The task is to determine the biaxial strain in the (010) plane that brings the density of ReMo3S8 (Pmm2) to 5.972 g/cm³ ± 0.010 g/cm³, by calculations with PBE+D3(BJ) in the unnamed plane-wave code. No setting other than -3, -2, -1 and 0 % is available for a run.

The search begins at 0 %, which gives 5.886 g/cm³.
So far the result is too low. It is known that stretching a crystal usually lowers its density. The search therefore moves to -2 %, which gives 6.075 g/cm³.
A linear estimate from the last two results puts the target near -0.9 %. The closest setting available, -1 %, gives 5.979 g/cm³.
This meets the tolerance. The search is complete.

For reference, the runs are tabulated below in the sequence in which they were carried out.

| strain (%) | density (g/cm³) |
|---|---|
| 0 | 5.886 |
| -2 | 6.075 |
| -1 | 5.979 |